Adjusting the biaxial strain in the (001) plane until ZrHf2TiO8 (P2) has the wanted in-plane stress

For ZrHf2TiO8 (P2), I look for the biaxial strain in the (001) plane at which the in-plane stress comes to 5.0 GPa, within 0.5 GPa, using PET-MAD-S 1.6 in UPET. The available runs cover -2, -1, +1 and +2 %, with nothing in between.

The first result, at −1 %, is −2.7 GPa. At this point the result is too low, and more stretching needs more tensile stress. That points to +1 %, and the run there gives 2.6 GPa. A straight line through the last two results points to about +1.9 %. I run +2 %, the closest setting available, and it gives 5.3 GPa. That is within the tolerance, and the search stops here.

I put all the runs described so far into the following table, in the order I made them.

```
strain (%),in-plane stress (GPa)
-1,-2.7
1,2.6
2,5.3
```